The target is a minimum direct gap of 1.314 eV, within 0.100 eV, among 13 crystals of space group R-3m. The minimum direct gap is obtained for one candidate at a time from r2SCAN+rVV10 calculations in VASP. Prior to these calculations, all structures were relaxed with PBEsol.

The mean atomic mass of each candidate is already known and is listed below.

```
candidate  mean atomic mass (u)
CaPbF4                     53.9
AgBiS2                     95.2
TlBiTe2                   167.1
GaAlN2                     31.2
YInN2                      57.9
ZrHfO4                     55.6
MgZnSe2                    61.9
KBiS2                      78.0
YAlN2                      36.0
YGaN2                      46.7
Pb5Te4Se                  162.5
MgPbSe2                    97.4
Sc3In2N5                   43.5
```

Among crystals of space group R-3m, a higher mean atomic mass has mostly gone with a smaller minimum direct gap in earlier results, and the search makes use of this.

A first calculation for TlBiTe2 yields 0.447 eV. As the value falls short of the target, the next candidate is chosen with a lower mean atomic mass. This is Pb5Te4Se (162.5 u), which yields 0.869 eV. With the value too low, MgPbSe2 is chosen next for its lower mean atomic mass of 97.4 u. Its result is 1.357 eV. The search is complete, since this crystal meets the target, 1.314 eV.